**Pressure as a handle on the density of Ge2Sb2Te5 (P-3m1)**

What we want is the pressure at which Ge2Sb2Te5 (P-3m1) has a density of 6.706 g/cm³, give or take 0.030 g/cm³. To find it, we run rev-vdW-DF2 calculations in Quantum ESPRESSO 7.5. Our options for the calculation are 0, 1.5, 3 and 4.5 GPa. Any answer has to be one of these.

Our first run is at 1.5 GPa, and it returns 6.511 g/cm³. With the value too low, and given that pressure raises the density, the next setting to try is 3 GPa. It gives 6.701 g/cm³. Close enough to 6.706 g/cm³, and the search ends after two runs.